This entry determines the share of Au replaced by Ag at which TiAu (P4/nmm) attains a lattice parameter c of 6.246 Å, within a tolerance of 0.004 Å. The calculations use MACE-MPA-0 and were run in MACE. Calculations can be performed only at the following settings: 0, 6.25, 12.5 and 25 %.

At 0 %, the starting point, the result is 6.226 Å.
The search began at a setting at the edge of the range, where the value proved too low. This leaves settings on a single side, of which 12.5 % comes next. Its result is 6.262 Å.
According to a straight line through the last two points, the target lies at about 6.9 %. Of the available settings, 6.25 % is nearest. It yields 6.245 Å.
The result is thus close enough to the target, and the search is complete after three runs.